The aim is to find, among 11 crystals of three elements, a crystal with a Young's modulus of 32.24 GPa, accepted within 2.00 GPa. Each candidate is calculated separately with r2SCAN+D3(BJ), using GPAW 26.7.0.

For each candidate, the mean nearest-neighbour distance is already known from previous calculations and is listed below.

| candidate | structure | mean nearest-neighbour distance (Å) |
|---|---|---|
| Zn4TeS3 | Amm2 | 2.355 |
| GaIn3Te4 | P3m1 | 2.743 |
| Ga2TeSe | P6_3mc | 2.495 |
| HfSeS | P3m1 | 2.593 |
| Al2TeSe | P6_3mc | 2.546 |
| LiInTe2 | I-42d | 2.751 |
| LiZnAs | half-Heusler | 2.538 |
| Zn4TeSe3 | Amm2 | 2.456 |
| Ga4TeSe3 | Pm | 2.467 |
| TaPtSe4 | P-3m1 | 2.550 |
| Li3BrCl2 | I4/mmm | 2.517 |

Among crystals of three elements, a larger mean nearest-neighbour distance has mostly gone with a lower Young's modulus in earlier results. This trend guides the choice of candidates. The first crystal to be calculated is Al2TeSe, and the result is 41.74 GPa. The last result exceeds the target, so HfSeS is calculated next, with a larger mean nearest-neighbour distance of 2.593 Å. It gives 62.52 GPa. The result for HfSeS moved away from the target, against the rule of thumb, so the mean nearest-neighbour distance is not all that decides the outcome. The search continues. To bring the value down, the next candidate should have a larger mean nearest-neighbour distance. The choice is GaIn3Te4, at 2.743 Å, which gives 34.98 GPa. Because the value is too high, the search turns to LiInTe2, which has a larger mean nearest-neighbour distance (2.751 Å). The calculation gives 31.29 GPa. This value matches 32.24 GPa within the tolerance, so this crystal is the one that was looked for.